**Which share of Nb replaced by V brings TaNbC (P3m1) to the target lattice parameter c?**

We want the share of Nb replaced by V that brings the lattice parameter c of TaNbC (P3m1) to 4.9859 Å, allowing 0.0020 Å either way. Calculations with LAK in VASP settle this. The settings we can compute are limited to 0, 11.11, 16.67 and 25 %.

To begin with, we calculate at 0 % and get 5.0230 Å. A first run at the outermost setting gave a value that was too high. The only way to go from there is toward the other end, so we tried 11.11 % next and got 5.0033 Å. That moved in the right direction, though not far enough. The next run is at 16.67 %, further on, and gives 4.9865 Å. With that, the result is within the tolerance and the search is done.